### Tuning the formation energy of NbWS4 (single layer) by share of S replaced by Te

Calculations with PET-OMAD-S in UPET are used to find a suitable share of S replaced by Te for NbWS4 (single layer). The target is a formation energy of -0.26 eV/atom. The tolerance is 0.04 eV/atom. Only the settings 0, 25, 50, 75 and 100 % are available for runs.

At 75 %, the first run gives -0.43 eV/atom. The target is higher than this result. A second point is needed to find the direction. At 100 %, the value is -0.25 eV/atom. The result matches the target of -0.26 eV/atom within the tolerance. No further runs are needed. The exact target of -0.26 eV/atom corresponds to about 98.6 %, interpolated from the runs.